The goal is an ionisation energy of 9.22 eV, within 0.10 eV. We test 10 films that contain carbon one by one, using PBE in Quantum ESPRESSO 7.5. We used structures relaxed with PBEsol. Earlier calculations provide the following values of band gap.

| candidate | crystal structure | film | band gap (eV) |
|---|---|---|---|
| SiGe2C(11-20) | P3m1 | 7.1 Å | 0.2 |
| LiC(010) | Immm | 12.0 Å | 2.7 |
| Y2SeC(11-20) | R-3m | 7.4 Å | 0.8 |
| Si2CN4(100) | Aea2 | 13.8 Å | 3.8 |
| Al2TeC(11-20) | R3m | 5.4 Å | 0.2 |
| Si3C(11-20) | P3m1 | 6.8 Å | 0.2 |
| PbCO3(010) | Pnma | 10.3 Å | 3.5 |
| HfSiC2(11-20) | R3m | 8.2 Å | 0.8 |
| CO2(0001) | P3_221 | 4.6 Å | 5.4 |
| SiC(10-10) | P6_3mc | 10.7 Å, H-capped | 2.6 |

The choice follows a trend from earlier results for films that contain carbon: where the band gap is larger, the ionisation energy is mostly higher. The search begins with HfSiC2(11-20), which gives 3.76 eV. Below the target, the search moves to a larger band gap and takes CO2(0001) (5.4 eV). This gives 9.24 eV. This crystal matches the target of 9.22 eV. No further candidates are needed.